Finding the strain along [100] under uniaxial stress that gives LuGaIn2 (P4/mmm) a chosen Fermi velocity

We look for the strain along [100] under uniaxial stress that gives LuGaIn2 (P4/mmm) a Fermi velocity of 7.74 ×10⁵ m/s, within 0.01 ×10⁵ m/s, using r2SCAN calculations in VASP. All geometries had first been relaxed with PBEsol, a different method from the one used here. The available runs cover -0.8, 0, +0.8 and +1.6 % and nothing in between.

A first run at +0.8 % returns 7.71 ×10⁵ m/s. To see which way the value moves after a first result that is too low, we add a run at 0 % and obtain 7.67 ×10⁵ m/s. A linear estimate from the last two results points to about +1.40 %. We run the nearest available setting, +1.6 %, and get 7.74 ×10⁵ m/s. The value meets the target of 7.74 ×10⁵ m/s within the tolerance. The search is complete after three runs.